Target: a Fermi velocity of 2.829 ×10⁵ m/s for MnTe (NiAs type), to within 0.007 ×10⁵ m/s. Variable: strain along [1-100] under uniaxial stress. Calculations: PBE, GPAW. Calculations are available only at -1, -0.5, 0, +0.5 and +1 %.

An initial calculation at 0 % gives 2.884 ×10⁵ m/s.
The result lies above the target. To find out which way the value moves, a run at -1 % is made, giving 2.945 ×10⁵ m/s.
By a linear estimate from the two latest runs, the target lies at about +0.90 %. The run is made at +1 %, the nearest possible setting, and gives 2.813 ×10⁵ m/s.
The target is bracketed by the runs at 0 % and +1 %. A run at +0.5 %, in between, yields 2.848 ×10⁵ m/s.
Between the adjacent settings +0.5 % and +1 % the result passes the target 2.829 ×10⁵ m/s, but neither value is within the tolerance. The nearest result belongs to +1 % and is 2.813 ×10⁵ m/s. Interpolating linearly, the target would be reached at about +0.77 %.